Calculations at the r2SCAN level with GPAW were used to find the strain along [100] under uniaxial stress for which the volume per atom of TaCoIrRu (Pmmm) equals 13.794 Å³ to within 0.005 Å³. The search is limited to the values -1.6, -0.8, 0, +0.8 and +1.6 %, at which calculations can be performed.

A first run at 0 % gave 13.819 Å³. The value obtained so far was too high. Since stretching a crystal usually gives it more volume, the search moved to -0.8 %, which gave 13.793 Å³.

With this value, the target is reproduced within the tolerance, and the search was terminated. Interpolation between the runs places a value of exactly 13.794 Å³ at about -0.769 %.